**Finding the biaxial strain in the (11-20) plane that gives WN (WC type) a wanted maximum zone-centre phonon frequency without LO shift**

For WN (WC type) I look for the biaxial strain in the (11-20) plane that brings the maximum zone-centre phonon frequency without LO shift to 482.1 cm⁻¹ within 1.0 cm⁻¹. The runs are PBE calculations done in SIESTA. I can only run calculations at the following settings: -1.5, -1, -0.5 and 0 %.

A first calculation at 0 % yields 462.7 cm⁻¹. The first run used a setting at one end of the available range, and its result was too low. Only the settings on one side of it are left, so I run -0.5 % next. It gives 472.2 cm⁻¹. On a straight line through the last two runs the target lies at about -1.02 %, so I go to -1 %, the nearest setting on offer. It gives 482.3 cm⁻¹. With this value inside the tolerance, the search is complete after three runs.

All runs mentioned above appear in the following table in the order of their making.

```
strain (%),"max. phonon at Γ, no LO shift (cm⁻¹)"
0,462.7
-0.5,472.2
-1,482.3
```